Among 15 crystals of space group Cm, I looked for one with a formation energy of -0.571 eV/atom within 0.050 eV/atom, calculating the formation energy with PET-OMAD-S in UPET 0.3.1 for one candidate at a time. The following table gives the previously calculated volume per atom for each candidate.

```
candidate      volume per atom (Å³)
AlIn2Sb2P                      29.1
In3SbTe5Se                     29.3
Al7Sb4As3                      26.3
Cd4Te3S                        31.7
Ga2CdSnSb4                     31.3
Al8In2Sb5P5                    25.2
Al2GaSbAs2                     24.8
SiGe11                         22.5
AlGa2InP4                      21.4
Sc4GaInN6                      11.1
AlGa2In3As3P3                  24.1
Al5InN6                        11.2
MgHfAl4N6                      11.4
HfTa2Nb2C5                     11.2
Cd3Pb9Te6SeS5                  28.0
```

I chose candidates using a trend seen in earlier results for crystals of space group Cm: those with a larger volume per atom mostly also have a higher formation energy.

1. I began with AlIn2Sb2P and found a formation energy of -0.132 eV/atom.
2. This is too high, so I turned to a crystal with a smaller volume per atom: AlGa2InP4, whose volume per atom is 21.4 Å³. It gave -0.370 eV/atom.
3. The result lies above the target, which calls for a smaller volume per atom. I took MgHfAl4N6, at 11.4 Å³, and its calculation gave -1.433 eV/atom.

The search did not yield a crystal with the target value of -0.571 eV/atom. From the trend in my results and the rule I followed, the volume per atom of such a crystal should lie between 11.4 Å³ and 21.4 Å³, but no candidate that I have not yet computed falls there. The closest was AlGa2InP4, with -0.370 eV/atom.